The task is to find the strain along [100] under uniaxial stress that gives Zr2NbWC4 (C2/m) a density of 8.93 g/cm³, to within 0.01 g/cm³. The runs use PET-OMat-S in UPET. Calculations are available only at the following settings: -2.4, -1.2, 0, +1.2 and +2.4 %.

A first calculation at 0 % yields 8.89 g/cm³. The value so far is too low. Since stretching a crystal usually lowers its density, the next run moves to -2.4 %, which gives 8.98 g/cm³. The last two runs, joined by a straight line, point to about -1.1 %. The run at -1.2 %, the nearest setting, gives 8.93 g/cm³. The result is close enough to the target of 8.93 g/cm³, and the search stops here.